Target mean nearest-neighbour distance 1.99 Å, tolerance 0.03 Å, among 14 crystals that contain tungsten. Calculations one candidate at a time, PBEsol in SIESTA 5.4.2.

Listed below, the mean atomic mass of every candidate, known beforehand.

<table>
<tr><th>candidate</th><th>structure</th><th>mean atomic mass (u)</th></tr>
<tr><td>Ta4WC5</td><td>C2/m</td><td>96.77</td></tr>
<tr><td>Ta3AgPtW3</td><td>Pmmm</td><td>174.66</td></tr>
<tr><td>TiAl2WSn2</td><td>Cc</td><td>87.18</td></tr>
<tr><td>Pt2WSi3</td><td>Pmc2_1</td><td>109.71</td></tr>
<tr><td>Na2WO4</td><td>spinel</td><td>41.97</td></tr>
<tr><td>VWC</td><td>Pmn2_1</td><td>82.26</td></tr>
<tr><td>Zr2HfWBr12</td><td>R-3m</td><td>93.98</td></tr>
<tr><td>W3MoSi7Ge</td><td>I4mm</td><td>76.39</td></tr>
<tr><td>Al3WN2</td><td>Imm2</td><td>48.80</td></tr>
<tr><td>Hf3WMo2N6</td><td>P3</td><td>82.94</td></tr>
<tr><td>HfW3O8</td><td>P1</td><td>71.50</td></tr>
<tr><td>AlCo2W</td><td>P4/mmm</td><td>82.17</td></tr>
<tr><td>WS3</td><td>P4/mbm</td><td>70.00</td></tr>
<tr><td>CoNiW2</td><td>Pmmm</td><td>121.33</td></tr>
</table>

Earlier results for crystals that contain tungsten show that a higher mean atomic mass mostly goes with a larger mean nearest-neighbour distance. This guides the choice of the next candidate.

1. The first candidate, CoNiW2, gives 2.62 Å.
2. Since the value is above the target, Al3WN2 follows, with its lower mean atomic mass of 48.80 u. It gives 1.99 Å.

That matches the target within tolerance. The search ends with this crystal.